Among 10 crystals of three elements, a crystal with a density of 9.5 g/cm³, within 0.3 g/cm³, is sought. Candidates are calculated one after another with PBE, using GPAW 26.7.0. The mean atomic mass is already known for each candidate and is listed in the following table.

```json
[
  {"candidate": "TiTaGe2 (P4/mmm)", "mean atomic mass (u)": 93.52},
  {"candidate": "Al6CuRu2 (C2/m)", "mean atomic mass (u)": 47.51},
  {"candidate": "CoNi2Pt (C2/m)", "mean atomic mass (u)": 92.85},
  {"candidate": "Hg2BiBr (P3m1)", "mean atomic mass (u)": 172.52},
  {"candidate": "Ta3NbIr4 (I4/mmm)", "mean atomic mass (u)": 175.58},
  {"candidate": "Zr2HfO6 (P-3m1)", "mean atomic mass (u)": 50.77},
  {"candidate": "CuAgPt (half-Heusler)", "mean atomic mass (u)": 122.17},
  {"candidate": "Al5InP6 (P3m1)", "mean atomic mass (u)": 36.30},
  {"candidate": "SrSnTe3 (P6_3/mmc)", "mean atomic mass (u)": 117.83},
  {"candidate": "Ti3NbN4 (I4/mmm)", "mean atomic mass (u)": 36.57}
]
```

Earlier results show a trend for crystals of three elements: those with a higher mean atomic mass mostly have a higher density. Candidates are chosen with this in mind.

For Al6CuRu2, the first candidate, the result is 5.6 g/cm³. The result lies below the target. Moving to a higher mean atomic mass, the next candidate is TiTaGe2 (93.52 u), which gives 9.5 g/cm³. This lies within the tolerance, and the crystal is accordingly the one being looked for.